Search for the biaxial strain in the (001) plane that gives FePt (P4/mmm) the wanted density of states near the Fermi level

Using VASP with PBEsol, a series of runs for FePt (P4/mmm) was made to locate the biaxial strain in the (001) plane that gives a density of states near the Fermi level of 1.170 states/eV per atom to within 0.006 states/eV per atom. At -0.8, 0, +0.8 and +1.6 %, and at no other setting, runs could be performed.

The search begins at 0 %, where the result is 1.186 states/eV per atom. A second run at −0.8 % is needed, since the first value lies above the target and says nothing about the direction. It returns 1.156 states/eV per atom. For the neighbouring settings −0.8 % and 0 %, the results lie on either side of 1.170 states/eV per atom, yet neither is close enough. The search therefore ends without a match. The nearest result, 1.156 states/eV per atom, belongs to −0.8 %, and a linear estimate puts the target at about −0.43 %.